To find where the volume per atom of Al3InAs2P2 (Pmm2) comes to 22.501 Å³, within 0.020 Å³, we vary the pressure and calculate each setting with r2SCAN in GPAW. We can compute the crystal only at 0, 0.5, 1 and 1.5 GPa.

We start at 1 GPa and obtain 22.642 Å³. The value so far is too high. Since pressure lowers the volume per atom, the next run moves to 1.5 GPa, which gives 22.506 Å³. That meets the target of 22.501 Å³ within the tolerance, so no further runs are needed.